I want to find, among 13 crystals of three elements, one with a formation energy of −1.308 eV/atom within 0.070 eV/atom. Each candidate is calculated separately with SevenNet-0 in SevenNet. The mean atomic mass of each candidate is already known and listed below.

```
candidate                  mean atomic mass (u)
NaAu4Sb2 (R-3m)                           150.6
LaSbTe (P4/nmm)                           129.4
HfPdSi (Pnma)                             104.3
CaMgGe (half-Heusler)                      45.7
AlGaO3 (I4/mcm)                            28.9
SnSiO4 (Pmn2_1)                            35.1
In2Pt8Te (P4/mmm)                         174.4
CuSnO3 (R-3)                               46.1
CoRuSi4 (P4/mmm)                           45.4
Al4Sb3As (P-43m)                           68.5
AlHO2 (Pnma)                               15.0
Sc2TeSe2 (I-4m2)                           75.1
RbSnI3 (cubic perovskite)                 117.0
```

I choose using a trend from earlier results for crystals of three elements: where the mean atomic mass is higher, the formation energy is mostly higher as well.

The first candidate is AlHO2. Its formation energy is −2.347 eV/atom. The result is below the target. Next I try HfPdSi, whose mean atomic mass is higher (104.3 u), and obtain −0.958 eV/atom. The straight line through the last two results crosses the target at a mean atomic mass of about 81.8 u. I therefore calculate Sc2TeSe2 (75.1 u), which gives −1.360 eV/atom. That is within tolerance: −1.360 eV/atom for Sc2TeSe2. I made three runs to get here.